Search over biaxial strain in the (001) plane for a specified strain normal to the plane of NbW3SeS7 (Pm)

This memo sets out a search for the biaxial strain in the (001) plane giving NbW3SeS7 (Pm) a strain normal to the plane of -0.47 % within 0.06 %, using PBE+D3(BJ) calculations in VASP 6.6.1. Calculations can only be run at the following settings: -2, -1, +1 and +2 %.

At -1 % the result is 0.29 %.

Because a crystal that is stretched in a plane usually gets thinner across it, a value that is too high points towards +1 %. That setting is run next and yields -0.26 %.

On a linear estimate the target lies at roughly +1.8 %, so the next run was at +2 %. It gives -0.50 %.

That lies within tolerance, and no further runs are needed.

A complete record of the runs, in order of execution, is given in the table below.

```
strain (%)  normal strain (%)
-1                       0.29
1                       -0.26
2                       -0.50
```